A screen of crystals that contain potassium for a chosen Young's modulus

The task: find, among 12 crystals that contain potassium, one with a Young's modulus of 307.2 GPa, to within 8.0 GPa. Each candidate is calculated separately with PET-OMAD-S in UPET. Here is the mean nearest-neighbour distance for each candidate, taken from earlier calculations.

```
candidate      structure  mean nearest-neighbour distance (Å)
K4I3Cl             Pm-3m                                3.429
K4TiSe4            P-43m                                2.779
K4Ag2AsP            C2/m                                2.903
RbKW2O6            Fm-3m                                2.134
CsKMgTe2           P-4m2                                3.176
KNbO2           P6_3/mmc                                2.257
KInTe2            I4/mcm                                3.028
K4Na4Si3GeAs8         C2                                2.716
K4PbTe3           I4/mcm                                3.253
Cs5KS6              Amm2                                2.740
K4Li4SeS3           I4mm                                2.741
K2MgZnF6           Fm-3m                                2.165
```

Earlier results for crystals that contain potassium show that a larger mean nearest-neighbour distance mostly goes with a lower Young's modulus. This guides the choice.

The search begins with K4Na4Si3GeAs8, which gives 23.8 GPa. Below the target. Next candidate: K2MgZnF6, with a smaller mean nearest-neighbour distance of 2.165 Å. Result: 101.3 GPa. This is too low. So the next crystal should have a smaller mean nearest-neighbour distance. We take RbKW2O6, with mean nearest-neighbour distance 2.134 Å. It gives 309.1 GPa. So the search ends with this crystal, close enough to 307.2 GPa.